A search among crystals of three elements for a target volume per atom

Among 13 crystals of three elements, one with a volume per atom of 26.008 Å³ within 0.800 Å³ is sought. Candidates are calculated one after the other with r2SCAN using the unnamed code. For all candidates, the mean atomic mass is known in advance and is given below.

```
candidate                  mean atomic mass (u)
SnPb3S4 (C2/m)                           108.57
B2AsP (P-4m2)                             31.88
Cu2GeTe3 (Cm)                             97.09
Ti2InN (R3m)                              56.14
Nb4VSe8 (P6_3/mmc)                        81.10
NbV2C (Cmcm)                              51.70
Sc2Sn2O7 (C2/m)                           39.94
Al2In3Sb5 (I-4m2)                        100.72
HfSnTe4 (Imma)                           134.60
Pt2WMo (Pmm2)                            167.49
RbTaO3 (cubic perovskite)                 62.88
MgSn2As2 (R-3m)                           82.31
Si7GeSn2 (Cm)                             50.66
```

For crystals of three elements, previous results suggest that the mean atomic mass and the volume per atom tend to rise together: those with a higher mean atomic mass mostly have a larger volume per atom. This serves as a guide in the present search. The first candidate is Si7GeSn2, with a volume per atom of 22.972 Å³. This value is too low, so a crystal with a higher mean atomic mass is considered next: RbTaO3, whose mean atomic mass is 62.88 u. It gives 13.116 Å³. With RbTaO3, the result diverged from the target in spite of the rule of thumb, which suggests that more than the mean atomic mass is involved. Since the result falls short of the target, the next candidate is chosen with a higher mean atomic mass. This is SnPb3S4, with a mean atomic mass of 108.57 u, and its calculation yields 26.139 Å³. The result matches the target of 26.008 Å³ within the tolerance, so this crystal is identified as the one sought.